Calculations with PET-OMat-S in UPET are carried out on 10 crystals of space group Pmmm, one at a time, to find one with a Debye temperature of 750.7 K, within 20.0 K. The following table gives the mean nearest-neighbour distance of each candidate, taken from previous calculations.

| candidate | mean nearest-neighbour distance (Å) |
|---|---|
| Ta2Al3Ru3 | 2.6662 |
| Fe7Ni | 2.4570 |
| Sc3GaN4 | 2.2136 |
| VCr3C4 | 2.0379 |
| Sc2AlGaN4 | 2.1660 |
| Hf2TiTaO8 | 2.0366 |
| Mn3Fe3Ge2 | 2.4661 |
| AlCuIr | 2.5153 |
| Hf2TiRuN4 | 2.1885 |
| Fe3Pd4Pt | 2.6802 |

Earlier results for crystals of space group Pmmm show that those with a larger mean nearest-neighbour distance mostly have a lower Debye temperature. This relation is used to guide the choice of candidates.

1. Starting with Mn3Fe3Ge2, the result obtained is 470.7 K.
2. Being below the target, this result points to a crystal with a smaller mean nearest-neighbour distance. Sc2AlGaN4, whose mean nearest-neighbour distance is 2.1660 Å, gives 828.7 K.
3. The straight line through the two latest results reaches the target at a mean nearest-neighbour distance near 2.2314 Å. Sc3GaN4, whose mean nearest-neighbour distance of 2.2136 Å is the closest among those left, gives 753.5 K.

This is the crystal that was sought, and the search concludes here.